For ZrSnPb2O6 (P4mm), we look for the biaxial strain in the (100) plane at which the volume per atom comes to 13.80 Å³, within 0.02 Å³. Each run is a calculation with PBEsol in VASP 6.6.1. Calculations are available only at the following settings: -2.25, -1.5, -0.75 and 0 %.

The first run, at 0 %, gives 14.08 Å³.

The value so far is too high. Since stretching a crystal usually gives it more volume, the next setting should lie on the side this indicates, so we try -1.5 %. It gives 13.81 Å³.

The result lies within the tolerance, so no further runs are needed.